### Searching single layers for a target minimum direct gap

The task is to find, among 15 single layers, a crystal whose minimum direct gap lies within 0.050 eV of 0.916 eV. Candidates are calculated one after the other with optB88-vdW in VASP. Values of the mean nearest-neighbour distance for all candidates come from earlier calculations and are shown here.

| candidate | mean nearest-neighbour distance (Å) |
|---|---|
| Sc2Te2Se | 2.80 |
| Bi2Te2Se | 3.05 |
| GeSb2Te4 | 3.00 |
| WTeSe | 2.63 |
| WS2 | 2.43 |
| MoO2 | 2.04 |
| HfS2 | 2.55 |
| WO2 | 2.05 |
| SnBiSbTe4 | 3.11 |
| ZrAsBr | 2.71 |
| SiSeS | 2.40 |
| ZrS2 | 2.57 |
| GeBiSbTe4 | 3.02 |
| HfSeS | 2.60 |
| Sb2Te2Se | 2.98 |

Since earlier results for single layers show that those with a larger mean nearest-neighbour distance mostly have a smaller minimum direct gap, the mean nearest-neighbour distance of each candidate offered a guide to where its minimum direct gap would lie.

The first result is that of WS2: 1.820 eV. With the value too high, a candidate with a larger mean nearest-neighbour distance follows. SnBiSbTe4, whose mean nearest-neighbour distance is 3.11 Å, gives 0.903 eV. This matches the target of 0.916 eV, so the search stops with this crystal.